Using LDA in PySCF, we look for the number of layers at which WTe2 (R3m) reaches a band gap of 1.003 eV, allowing 0.010 eV either way. We relaxed the structures with rVV10 first and then ran the calculations on them. Only a fixed set of settings is available for runs, namely 1, 2, 3 and 4 layers.

We start at 2 layers and get 0.919 eV.

That is too low, and from one run we cannot tell which way to go, so the second run is at 1 layer. It gives 0.996 eV.

This falls inside the tolerance, so the search is finished.